Calculations with rev-vdW-DF2 in VASP 6.6.1 are used to find out at which share of Se replaced by S the lattice parameter c of GeSe (Pnma) equals 4.3733 Å, to within 0.0040 Å. The set of settings for which runs can be carried out is fixed to 0, 25, 50, 75 and 100 %.

The first run, at 100 %, gives 4.2767 Å. Because the first run was made at an extreme setting and came out too low, every remaining choice lies on one side of it. The workflow therefore moves to 75 %, and this run returns 4.3218 Å.

The last two results define a straight line that reaches the target at about 46 %. Since the closest setting available is 50 %, the next run uses it and gives 4.3516 Å. A straight line through the last two runs reaches the target at about 32 %. The nearest available setting is 25 %, which gives 4.3712 Å. The search is complete after four runs, because this value is within the tolerance.